Find the biaxial strain in the (001) plane for which the minimum direct gap of GaP (zinc blende) is 1.758 eV, to within 0.020 eV. The minimum direct gap comes from RPBE+D3 calculations in GPAW 26.7.0. The available settings are -1.2, 0, +1.2 and +2.4 %. There are no runs at any other setting.

Starting point: 0 %, which gives 1.686 eV. That is too low, and one run does not tell us which way to go. So a second run at +1.2 %: it gives 1.498 eV. The result moved away from the target. So we try −1.2 % instead, on the opposite side: 1.746 eV. That is within the tolerance, so the search stops here.